Calculations with r2SCAN+rVV10 in VASP tell us at which share of Cu replaced by Pd the density of states near the Fermi level of Cu3AsP (Pmm2) equals 0.591 states/eV per atom within 0.007 states/eV per atom. PBEsol provides the relaxed crystal structures that these calculations start from. The available runs use 0, 16.7, 66.7, 83.3 and 100 %, and nothing lies in between.

The search begins at 66.7 %, which gives 0.562 states/eV per atom. The result lies below the target, and one run leaves the direction open. We therefore calculate at 83.3 % and find 0.587 states/eV per atom. The run at 83.3 % gives 0.587 states/eV per atom, which meets the target of 0.591 states/eV per atom. The search takes two runs.